To locate the biaxial strain in its plane giving a density of states near the Fermi level of 0.295 states/eV per atom (within 0.006 states/eV per atom) for Ca2FeClO3 (single layer), a series of PW91 calculations was run in SIESTA. All crystal structures had been relaxed with PBE before these calculations. The grid of settings comprised -2, -1, 0 and +1 % only.

The search began at -2 %, where the value was 0.376 states/eV per atom. A value that was too high came from the first run, which used an extreme setting. The remaining settings all lay on one side, so -1 % was taken next, with a result of 0.336 states/eV per atom. According to a linear estimate based on the last two runs, the target lay at about 0.0 %. The next run was therefore made at 0 %, giving 0.296 states/eV per atom. This was within the tolerance, and the search ended.